For 13 crystals that contain boron, SCAN calculations in GPAW 26.7.0 determine the band gap one crystal at a time until one matches 1.272 eV within 0.050 eV. The crystal structures come from an earlier relaxation with PBEsol.

We already know the mean atomic mass of every candidate, as the following table shows.

```
candidate,mean atomic mass (u)
InBSbAs (Pmm2),80.6
AlGaB2P4 (P-42m),30.3
AlBPN (P3m1),20.7
CrB2 (P6/mmm),24.5
Al3BP4 (P-43m),27.0
Al2BP3 (P3m1),26.3
Zr2TaB6 (R-3m),47.6
Al2BSbAs2 (Imm2),56.1
AlFe2B2 (Cmmm),32.1
TaZn2BAs4 (I-4),77.8
NbGe2B (R3m),62.2
AlB3P4 (P-43m),22.9
GaIn2BN4 (P3m1),45.8
```

Earlier results for crystals that contain boron show that those with a higher mean atomic mass mostly have a smaller band gap. This guides the choice among the candidates. The search begins with Zr2TaB6, which gives 0.000 eV. That is too low, so the next candidate has a lower mean atomic mass: AlBPN, at 20.7 u. It gives 1.600 eV. A linear estimate through the last two results gives a mean atomic mass of about 26.2 u for the target. Al2BP3, at 26.3 u, comes closest among those left and yields 1.284 eV. This is the crystal the search looks for, so the search stops.